The task is to find the pressure that gives Ga3InTe2Se2 (P3m1) a mean nearest-neighbour distance of 2.5275 Å within 0.0020 Å. Each run is an LDA calculation in CP2K. We can run the calculations at 0, 1, 2 and 4 GPa and at no other setting.

At 0 GPa, the first calculation gives 2.5491 Å. So far the value is too high. The next setting follows from the fact that pressure usually brings the atoms closer together, which points to 2 GPa. Its result is 2.5268 Å. That meets the target within the tolerance, and the search ends there. Between the calculated points, 2.5275 Å would be hit at about 1.94 GPa.